Question: at which pressure does the change in volume per atom of NbWCN (P3m1) reach −1.10 %, within 0.10 %? We answer it with calculations using SevenNet-0 in SevenNet. The available settings are 3, 6, 9 and 12 GPa. There are no runs at any other setting.

We start at 6 GPa. That gives −2.03 %.
That is too low, and one run does not tell us which way to go. So a second run at 3 GPa: it gives −1.05 %.
That is close enough to −1.10 %, within the tolerance, so the search ends after two runs.
If we interpolate between runs, the value −1.10 % falls at about 3.15 GPa.